**Locating a target band gap among crystals that contain strontium**

Which of 11 crystals that contain strontium has a band gap of 3.6 eV, within 0.2 eV, is determined with r2SCAN in the unnamed code, the band gap being calculated for one candidate at a time.

Earlier calculations give the following values of the mean nearest-neighbour distance for the candidates.

| candidate | structure | mean nearest-neighbour distance (Å) |
|---|---|---|
| BaSrOsO4 | I4mm | 2.170 |
| Ba5SrGaBiO2 | Pmm2 | 2.899 |
| SrGeO3 | P6_3mc | 2.033 |
| Sr3Sn2O7 | I4/mmm | 2.166 |
| Sr2TiTaO6 | P4/mmm | 2.150 |
| SrO2 | I4/mmm | 1.857 |
| Sr2CuI2Cl4 | I4/mmm | 2.592 |
| SrAl2Ge2O8 | P-3 | 1.796 |
| SrCaHf2O6 | Fm-3m | 2.220 |
| Sr2ZrHfO6 | Fm-3m | 2.233 |
| Sr2TaBiO6 | P4/mmm | 2.229 |

Earlier results for crystals that contain strontium indicate that a larger mean nearest-neighbour distance mostly comes with a smaller band gap, and the candidates are chosen with this in mind.

1. As the first candidate, Sr2CuI2Cl4 is calculated, and its band gap comes out as 0.0 eV.
2. This is too low, so a crystal with a smaller mean nearest-neighbour distance is taken next: Sr2TiTaO6, with 2.150 Å. It gives 0.0 eV.
3. The value lies below the target. The next candidate, SrO2, has a smaller mean nearest-neighbour distance (1.857 Å) and yields 3.5 eV.

With this result, the search is concluded. This crystal meets the target.